This search goes through 14 crystals that contain iron to find one with a longitudinal speed of sound of 6.717 km/s, within 0.100 km/s. Candidates are calculated one by one with MACE-MPA-0, using MACE.

The mean atomic mass is known for all candidates and is given below.

```
candidate            mean atomic mass (u)
Y2FeCo3B4 (C222)                       45
CdFeTe2 (P-4m2)                       106
Mn2FeCo2Ni7 (Pm)                       58
Fe3NiB2 (Fmm2)                         41
Fe4Co3Pd (Cmmm)                        63
Ti3Fe3Sn2 (P-6m2)                      69
MnFeCo (Fmm2)                          57
FeCo3 (Cu3Au type)                     58
FeCoPd2 (Cm)                           82
HfCdFe2Re2 (Pm)                       129
Fe3PdN (Pm-3m)                         58
Fe5Co4Pt (P4/mmm)                      71
ZnFeCo2Ni4 (Pmm2)                      59
Fe2Co2Ni7Cu (P-4m2)                    59
```

To decide which candidate to try, we use what is known about crystals that contain iron. Earlier results show that those with a higher mean atomic mass mostly have a lower longitudinal speed of sound.

Candidate 1 is Fe2Co2Ni7Cu, with a calculated longitudinal speed of sound of 6.085 km/s.

Too low. Following the rule of thumb, we pick Y2FeCo3B4, with a lower mean atomic mass of 45 u. The result is 6.746 km/s.

This crystal meets the target of 6.717 km/s within the tolerance. The search ends here, after two runs.